In this example we had 14 films that contain magnesium and wanted to find one with a band gap of 0.62 eV, within 0.10 eV. We calculated the band gap with PBE in GPAW, one candidate at a time. Before starting, we collected the mean nearest-neighbour distance of every candidate from earlier calculations, as shown in the following table.

| candidate | crystal structure | film | mean nearest-neighbour distance (Å) |
|---|---|---|---|
| MgO(001) | rock salt | 12.7 Å | 2.1201 |
| Li2MgAu2Sn(10-10) | – | 8 Å, Mg at the surface | 2.7932 |
| MgZnCd(001) | – | 10 Å, Cd at the surface | 2.9164 |
| Li2MgGe2Sn(11-20) | R3m | 4.5 Å | 2.6819 |
| Mg2Cd3Te4Se(010) | Cm | 4.6 Å | 2.6862 |
| MgCuAs(001) | P4/nmm | 12.6 Å | 2.6347 |
| Mg4In2Sn3(111) | – | 12 Å, In at the surface | 2.9742 |
| MgSiAs2(110) | I-42d | 4.2 Å | 2.3599 |
| MgZn2CdS4(11-20) | P3m1 | 9.9 Å | 2.3587 |
| MgZnSeS(11-20) | P3m1 | 4.1 Å | 2.3341 |
| MgCdSe2(11-20) | P3m1 | 6.5 Å | 2.5680 |
| Li2Mg(100) | Cmcm | 12.2 Å | 2.8684 |
| YMg(110) | CsCl type | 8.1 Å | 3.2408 |
| Mg2Ge(111) | antifluorite | 7.4 Å | 2.7384 |

Among films that contain magnesium, a larger mean nearest-neighbour distance had mostly gone together with a smaller band gap in earlier results. This pattern helped us decide which candidate to try.

As the first candidate we took Mg4In2Sn3(111). The result was 0.00 eV.

This was too low, so next we chose a crystal with a smaller mean nearest-neighbour distance: Li2Mg(100), whose mean nearest-neighbour distance is 2.8684 Å. It gave 0.00 eV.

The last value was too low, so we looked for a smaller mean nearest-neighbour distance. With 2.7384 Å, Mg2Ge(111) fit, and it gave 0.68 eV.

We found our crystal: Mg2Ge(111), with 0.68 eV. In total we made three runs.